At what strain along [110] under uniaxial stress does the transverse strain of AlCuTe2 (I-42d) come to 0.3 %, within 0.1 %? This is settled by calculations with PBE in GPAW 26.7.0. Calculations are available only at -2.4, -1.2, +1.2 and +2.4 %.

Starting at +2.4 %, the result is −0.7 %.

Since a crystal that is stretched in one direction usually shrinks across it and the present value is too low, −1.2 % is the natural next setting. It yields 0.3 %.

The search ends at −1.2 %, whose value of 0.3 % meets the target, after two runs.